Effect of biaxial strain in the (0001) plane on the density of MnB2 (P6/mmm)

At what biaxial strain in the (0001) plane does the density of MnB2 (P6/mmm) come to 5.500 g/cm³, within 0.020 g/cm³? Calculations with PBEsol in Quantum ESPRESSO 7.5 answer this. Results are available solely for -3, -1.5, 0, +1.5 and +3 %.

The first run, at 0 %, gives 5.700 g/cm³.

With the current value too high, the search moves to +1.5 %, because stretching a crystal usually lowers its density. This setting gives 5.594 g/cm³.

A straight line through the last two runs reaches the target at about +2.8 %, and the nearest available setting, +3 %, gives 5.489 g/cm³.

The target of 5.500 g/cm³ is thus met within the tolerance.

The following table lists all runs in chronological order.

```
strain (%)	density (g/cm³)
0	5.700
1.5	5.594
3	5.489
```